### Search over shear strain between [1-100] and [11-20] for the target mean nearest-neighbour distance of ZnS (P6_3mc)

Objective: find the shear strain between [1-100] and [11-20] at which the mean nearest-neighbour distance of ZnS (P6_3mc) reaches 2.345 Å, within 0.001 Å. Method: optB88-vdW calculations in VASP 6.6.1. Only the settings 0, +2.25, +4.5 and +6.75 % can be run.

The first run, at 0 %, gives 2.353 Å.

First run at an extreme setting: value too high. Remaining settings are all on one side. Next run: +4.5 %, result 2.345 Å. The target of 2.345 Å is met within tolerance, and the search stops here.